Screening crystals that contain oxygen by their band gap

Here we search 10 crystals that contain oxygen for one with a band gap of 0.4 eV, accepting a deviation of 0.1 eV. The calculations, made one candidate at a time, use PBEsol+D3(BJ) in GPAW. The geometry of each crystal was fixed in advance by a relaxation with r2SCAN. The table below gives the mean atomic mass of each candidate, which is known in advance.

```
candidate     structure  mean atomic mass (u)
Mg2Zn2SiSnO8       Imm2                 32.44
MgZnO2           Pna2_1                 30.42
GeO2               Pbcn                 34.88
SiGe2SnO8          Pmmm                 35.00
K2BaMgP2O8        P-3m1                 30.70
ZnSn2O3            Cmm2                 58.47
BaSrPb2O6          Imm2                 73.53
KLaSn2O6         P4/mmm                 51.14
CdO2               Pa-3                 48.14
Ca3ZnO4           P-6m2                 31.20
```

It helps to know a trend seen in earlier results for crystals that contain oxygen: a higher mean atomic mass usually comes with a smaller band gap. We rely on this trend when picking candidates.

To begin with, we calculate CdO2 and find a band gap of 1.2 eV.

This is too high, so we next choose a crystal with a higher mean atomic mass: ZnSn2O3, whose mean atomic mass is 58.47 u. It gives 0.8 eV.

A linear estimate from the last two results suggests a mean atomic mass of roughly 68.80 u. Among those left, BaSrPb2O6 is the nearest, at 73.53 u. Its result is 0.4 eV.

Since the value lies within the tolerance, this is the crystal we set out to find. In total the search required three runs.